The aim was to find, among 12 crystals of four elements, a crystal whose Young's modulus equals 137.0 GPa to within 5.0 GPa. Each candidate was calculated in turn using SevenNet-l3i5 in SevenNet. Earlier calculations provide the formation energy of each candidate. These are collected in the following table.

```
candidate,structure,formation energy (eV/atom)
AlGaIn4As6,Cm,-0.30
Sn3PbSeS3,Immm,-0.44
Lu2TaNbO8,C2,-3.20
LaTaS2O2,R-3m,-1.86
Ba3TaRu2O9,P4/mmm,-2.17
MgZnHg2Te4,I-4,-0.42
SrCaRu2O6,P4/mmm,-1.69
Zn4Te2SeS,Cm,-0.59
Mg6TeSe2S3,P4/mmm,-1.18
Cu4AgAu3Sn4,Amm2,-0.06
ZrHf2SnO8,Cm,-2.99
ZrSn2PbO6,P4/mmm,-1.47
```

Earlier data for crystals of four elements suggest that the formation energy and the Young's modulus vary in opposite directions: where the formation energy is higher, the Young's modulus is mostly lower. The choice of candidates followed this pattern.

For the first candidate, Ba3TaRu2O9, the calculation gave 176.2 GPa. With the result above the target, the search moved to Mg6TeSe2S3, whose formation energy is higher at -1.18 eV/atom, and obtained 90.5 GPa. Joining the last two results by a straight line gives a formation energy of approximately -1.72 eV/atom for the target. The candidate nearest to this, SrCaRu2O6 (-1.69 eV/atom), returned 137.7 GPa. This crystal thus satisfies the target of 137.0 GPa and concludes the search.